## Selecting one of the films that contain gallium by its ionisation energy

This search goes through 13 films that contain gallium to find an ionisation energy of 6.90 eV within 0.04 eV. The calculations use PBE in VASP, one candidate at a time. For each candidate, the band gap has been calculated before. These values are summarised in the table that follows.

```
candidate	crystal structure	film	band gap (eV)
AlGa2AsP2(11-20)	P3m1	5.9 Å	0.491
Ga3AlN4(010)	Cm	8.0 Å	1.809
Ga2AsP(100)	Pmn2_1	5.9 Å	0.993
AlGaO3(100)	C2/m	10.4 Å	2.555
GaAlP2(100)	P-4m2	13.6 Å	1.036
Ga3SbAs2(100)	I-4m2	4.2 Å	0.947
Al2GaInP4(010)	Cm	4.0 Å	2.087
Al3Ga2As5(100)	–	8 Å, As at the surface	1.167
YAl2GaO6(0001)	–	9 Å, Y at the surface	1.141
Ga3In2As5(100)	Imm2	6.3 Å	0.446
Al4GaAs4P(11-20)	R3m	8.0 Å	1.169
Al2Ga3Sb2As3(100)	I-4m2	4.2 Å	1.009
Al5GaSb6(010)	Cm	19.8 Å	0.699
```

We rely on a trend found in earlier results for films that contain gallium. A larger band gap there mostly comes with a higher ionisation energy. This trend informs which candidate to try. For Ga3SbAs2(100), the first candidate, the ionisation energy is 4.88 eV. The value lies below the target. The next choice is Al2GaInP4(010), with a larger band gap of 2.087 eV. It gives 5.78 eV. Since the value is too low, AlGaO3(100) is taken next for its larger band gap of 2.555 eV. The result is 6.88 eV. This crystal meets the target within the tolerance. The search is complete.